The question is which of 16 crystals that contain sulfur comes within 0.20 eV of a band gap of 4.24 eV. Calculations with HSE06 in VASP 6.6.1 check one candidate at a time. A prior relaxation with PBEsol supplies the structures used here.

For every candidate, the mean atomic mass is known in advance:

\begin{tabular}{lrr}
\hline
candidate & structure & mean atomic mass (u) \\
\hline
ZnBeS2 & P3m1 & 35 \\
Pb4Te2SeS & Cm & 149 \\
Zn5TeS4 & R3m & 58 \\
Y4MgZnS8 & F-43m & 50 \\
ZnWS4 & P2/c & 63 \\
SiSnS4 & C2 & 46 \\
Y2MgS4 & spinel & 47 \\
Hg5TeS4 & I-4m2 & 126 \\
ZnPbTeS & R3m & 108 \\
MgZnSeS & P3m1 & 50 \\
ZnAg2SnS4 & Ama2 & 66 \\
Sr4SeS3 & Pm-3m & 66 \\
Cd4TeSeS2 & Pmm2 & 90 \\
MgCu2SeS2 & I-4m2 & 49 \\
MgS & R3m & 28 \\
SbS2 & C2/c & 62 \\
\hline
\end{tabular}

The choice follows a trend seen in earlier results for crystals that contain sulfur. Those with a higher mean atomic mass mostly have a smaller band gap.

1. The search begins with Pb4Te2SeS, whose band gap is 1.35 eV.
2. Since the value is too low, we choose Cd4TeSeS2, whose mean atomic mass is lower at 90 u. Its result is 1.43 eV.
3. The result stays under the target. The next candidate, MgS, has a lower mean atomic mass (28 u) and gives 4.56 eV.
4. A straight line through the last two results puts the target at a mean atomic mass of about 34 u. Of the remaining candidates, ZnBeS2 comes closest (35 u) and gives 4.19 eV.

The value falls within the tolerance, which makes this the crystal the search looks for.